The question is at which biaxial strain in the (001) plane the density of states near the Fermi level of TiCo (CsCl type) reaches 1.246 states/eV per atom, within 0.004 states/eV per atom. I answered it with PBEsol calculations in VASP. The available settings for runs are -1.5, 0, +1.5 and +3 %, and no others.

Starting at 0 % gives 1.181 states/eV per atom. Since the result is too low and a single run shows no direction, I ran +3 % next. It gives 1.248 states/eV per atom. This meets the target of 1.246 states/eV per atom within the tolerance, and the search stops after two runs.